The question here is which strain along [001] under uniaxial stress brings the uniaxial stress of BaGe (Cmcm) to 0.504 GPa, within 0.100 GPa. We answer it with PBEsol calculations in VASP 6.6.1. The choice is limited to the settings that can actually be calculated, namely -2, -1, +1 and +2 %.

The first run, at -2 %, gives -1.177 GPa. Physics gives a clear hint here, since more stretching needs more tensile stress. As the value so far is too low, the next step is -1 %, which yields -0.557 GPa. A linear estimate from the last two runs points to about +0.7 %. The nearest setting we can use is +1 %, and it gives 0.538 GPa. This meets the target of 0.504 GPa within the tolerance, so no further runs are needed. In all, the search took three runs.